**Searching among films with (111) faces that contain cobalt for a crystal with a prescribed work function**

In this protocol the work function of 12 films with (111) faces that contain cobalt is calculated one crystal after the other with PBEsol in VASP until one of them reaches 5.171 eV within 0.040 eV.

The following table lists the mean nearest-neighbour distance of each candidate, as known from earlier calculations.

\begin{tabular}{lrrr}
\hline
candidate & crystal structure & film & mean nearest-neighbour distance (Å) \\
\hline
Co3Mo(111) & Cu3Au type & 4.1 Å & 2.377 \\
CoCu3(111) & Cu3Au type & 8.2 Å & 2.478 \\
Co3Pt2(111) & – & 10 Å, Pt at the surface & 2.435 \\
Co2Ni3(111) & – & 10 Å, Co at the surface & 2.419 \\
Co2Pd3(111) & – & 11 Å, Co at the surface & 2.567 \\
Fe2Co3(111) & – & 10 Å, Fe at the surface & 2.444 \\
Co2CuSi3(111) & – & 12 Å, Cu at the surface & 2.268 \\
V2Co3Si4(111) & – & 9 Å, V at the surface & 2.293 \\
Co(111) & fcc & 22.0 Å & 2.426 \\
Co3W2Si4(111) & – & 9 Å, W at the surface & 2.305 \\
CoCu(111) & – & 8 Å, Co at the surface & 2.493 \\
Co3Pt(111) & Cu3Au type & 4.2 Å & 2.416 \\
\hline
\end{tabular}

Among films with (111) faces that contain cobalt, a larger mean nearest-neighbour distance has in earlier results mostly gone together with a larger work function. The search uses this to decide which candidate to try.

The first candidate is Co2Ni3(111), for which the work function comes out as 5.232 eV. The result is above the target, so we continue with Co3Mo(111), a candidate with a smaller mean nearest-neighbour distance (2.377 Å), and obtain 5.079 eV. From the last two results on a straight line, the target lies at about 2.402 Å in mean nearest-neighbour distance. The run on Co3Pt(111) (2.416 Å) gives 5.199 eV. With 5.199 eV, Co3Pt(111) satisfies the target of 5.171 eV, and the search ends after three runs.